Which of the crystals that contain lithium has the wanted band gap

The task is to find, among 10 crystals that contain lithium, a crystal with a band gap of 5.40 eV, to within 0.10 eV. Each candidate is calculated separately with vdW-DF-C09 in SIESTA.

For every candidate, the mean nearest-neighbour distance is already known from earlier calculations. Here they are.

| candidate | mean nearest-neighbour distance (Å) |
|---|---|
| LiSiNO (Pca2_1) | 1.7315 |
| KLi2AuO2 (I4mm) | 2.1014 |
| Li2Te (antifluorite) | 2.8231 |
| Sr3Li4PbN4 (I-42m) | 2.1755 |
| LiScO2 (P6_3/mmc) | 1.8707 |
| Li2BiSbS4 (Pmma) | 2.6902 |
| LiRhO2 (R-3m) | 2.0888 |
| LiMo3Te6 (P-3m1) | 2.7669 |
| LiAg (CsCl type) | 2.6883 |
| LiNbO3 (R3c) | 1.9253 |

For crystals that contain lithium, earlier results suggest a pattern. Where the mean nearest-neighbour distance is larger, the band gap is mostly smaller. We let this guide the search. The first candidate is Li2Te, which gives 2.89 eV. Too low. To bring the value up, we move to a smaller mean nearest-neighbour distance. The next candidate is Sr3Li4PbN4 with 2.1755 Å, and it gives 0.66 eV. The rule of thumb fails for Sr3Li4PbN4. Its result lies further from the target, so the mean nearest-neighbour distance does not tell the whole story. We go on. We are below the target, so the next crystal should have a smaller mean nearest-neighbour distance. LiSiNO fits, with 1.7315 Å, and gives 5.39 eV. This crystal meets the target of 5.40 eV. The search took three runs.